Which of 9 crystals that contain zinc has a lattice thermal conductivity at 300 K of 10.14 W/(m K), within 0.30 W/(m K)? We calculate the lattice thermal conductivity at 300 K for one candidate at a time, with PET-OMat-S in UPET. For each candidate, earlier calculations provide the transverse speed of sound. We list these values below.

```
candidate   structure  transverse speed of sound (km/s)
Mg2ZnCdS4        P3m1                              2.55
MgZn3Se4         P3m1                              2.27
MgZnSe2          P3m1                              2.20
Mg2ZnCdO4        P3m1                              2.91
Mg2ZnCdTe4       P3m1                              1.75
ZnHgS2         P6_3mc                              1.97
MgZnCd2Se4       Amm2                              1.96
ZnTe         wurtzite                              1.97
Mg2ZnCdSe4       P3m1                              2.03
```

We draw on earlier results for crystals that contain zinc. In these, a higher transverse speed of sound mostly means a higher lattice thermal conductivity at 300 K. That steers the choice.

First we calculate Mg2ZnCdSe4. We get 5.35 W/(m K). This is too low. So we pick a crystal with a higher transverse speed of sound: MgZn3Se4, with 2.27 km/s. It gives 10.34 W/(m K). This crystal meets the target. No further calculation is needed.